## Reaching a wanted volume per atom in Al2CuAgSe4 (I-4): a scan of the biaxial strain in the (001) plane

The aim is to find the biaxial strain in the (001) plane at which the volume per atom of Al2CuAgSe4 (I-4) reaches 22.527 Å³, within 0.030 Å³. Calculations with PBEsol in VASP are used to answer this. The choice is limited to -2, -1, 0, +1 and +2 %, because runs were possible only at these settings.

A first run at 0 % results in 22.665 Å³. Up to this point the value was too high. It is known that stretching a crystal usually gives it more volume, so the search moved to −1 % and obtained 22.511 Å³. The difference from the target is within the tolerance, and the search was complete after two runs.